Runs with r2SCAN in GPAW 26.7.0 search for the strain along [0001] under uniaxial stress that brings the density of CaBe2As2 (P-3m1) to 3.946 g/cm³, within 0.005 g/cm³. At -2, -1, 0, +1 and +2 % a run is possible, and at no other setting.

Starting at +1 % yields 3.869 g/cm³. The value so far is too low. Since stretching a crystal usually lowers its density, the next setting is -1 %. It gives 3.919 g/cm³. Drawing a straight line through the last two results puts the target at about -2.1 %. The run at -2 %, the nearest setting, gives 3.944 g/cm³. That is within the tolerance of the target, so the search ends.

For reference, the runs in the order they were carried out:

| strain (%) | density (g/cm³) |
|---|---|
| 1 | 3.869 |
| -1 | 3.919 |
| -2 | 3.944 |